Finding the biaxial strain in the (001) plane that gives Ag3PS4 (Pmn2_1) a target band gap

The goal is a band gap of 1.335 eV, within 0.010 eV, for Ag3PS4 (Pmn2_1), and the setting we vary is the biaxial strain in the (001) plane. All runs use r2SCAN+rVV10 in VASP 6.6.1. The crystal structures used here had been relaxed beforehand with r2SCAN. The settings open to us are 0, +1.2, +2.4 and +3.6 %, and no runs are possible in between.

Starting from 0 %, the result is 1.551 eV. The first run used the setting at the very end of the range, and its result came out too high. That leaves only the settings on one side of it, so the next run used +1.2 %, which gave 1.512 eV. Since the last run approached the target without reaching it, we move on to +2.4 % and obtain 1.420 eV. From a straight line through the previous two points, the target should lie at roughly +3.5 %. Running at the nearest setting, +3.6 %, gives 1.335 eV. That is close enough to the target of 1.335 eV, and no further runs are needed.